Calculations with PBE, performed in CP2K 2026.2, are used to locate the biaxial strain in the (0001) plane at which HfSiC2 (R3m) has a band gap of 1.370 eV, within 0.009 eV. Before these calculations, the structures were relaxed with a different method, r2SCAN. Calculations are available only at the following settings: -2.4, -1.2, 0, +1.2 and +2.4 %.

The search begins at 0 %, where the result is 1.298 eV.

This is too low, and a single run does not show which way to go, so a second run is made at +1.2 %. It gives 1.334 eV.

The two latest results, joined by a straight line, suggest about +2.4 %. At +2.4 %, the closest available value, the calculation gives 1.373 eV.

The result falls within the tolerance, which concludes the search.